**A crystal with the wanted formation energy among crystals of space group I-4m2**

Which of the 12 crystals of space group I-4m2 has a formation energy of −0.40 eV/atom, give or take 0.05 eV/atom? I checked one candidate at a time with PET-MAD-S 1.6 calculations in UPET.

The table gives the mean atomic mass, known beforehand, for each candidate.

| candidate | mean atomic mass (u) |
|---|---|
| Be2Cd3Se4S | 70.32 |
| Hf2Si3Ge5 | 80.44 |
| Al2GaP3 | 36.10 |
| Zn5TeS4 | 58.27 |
| Au4NCl | 139.56 |
| SnSb2Te2S2 | 97.36 |
| Hg3Te2Se | 155.99 |
| In5As2P3 | 81.69 |
| YInMoGeS8 | 52.40 |
| Al8Sb4AsP3 | 54.42 |
| TiMoN | 52.61 |
| AlGa2Sb2N | 70.66 |

To choose, I relied on what earlier results show for crystals of space group I-4m2: where the mean atomic mass is higher, the formation energy is mostly higher too.

Starting with Be2Cd3Se4S, I got a formation energy of −0.79 eV/atom.

With the result too low, SnSb2Te2S2 came next because of its higher mean atomic mass (97.36 u). It gave −0.06 eV/atom.

The last two results, joined by a straight line, point to a mean atomic mass of about 84.77 u. Among those left, In5As2P3 is closest with 81.69 u. Its result was −0.37 eV/atom.

This one fits, and the search ended after three runs.